### Which of the crystals of space group C2 has the mean nearest-neighbour distance we want?

Calculations with PBE in VASP 6.6.1 are made one candidate at a time, to find which of 11 crystals of space group C2 has a mean nearest-neighbour distance of 1.757 Å, within 0.030 Å. Each candidate comes with a known mean atomic mass, shown in the following table.

| candidate | mean atomic mass (u) |
|---|---|
| In2TeS2 | 84.27 |
| AlGa3In2P6 | 54.30 |
| ScInSiGeO7 | 33.86 |
| ScTaGePb3 | 153.36 |
| AlIn3Ag4Te8 | 113.98 |
| Zn2CdO3 | 48.53 |
| NaGaP2S7 | 34.46 |
| Ag2P2Te5S | 94.77 |
| ZrHfTi2Si4Ge4 | 64.03 |
| TeSe5 | 87.08 |
| Al8Ni2PtRu | 52.45 |

Earlier results for crystals of space group C2 show that those with a higher mean atomic mass mostly have a larger mean nearest-neighbour distance as well, which helps guide the choice. First up is Ag2P2Te5S, with a result of 2.504 Å. Since the value is above the target, ScInSiGeO7 follows, its mean atomic mass of 33.86 u being lower. It returns 1.775 Å. That matches the target of 1.757 Å, so this crystal is the one sought.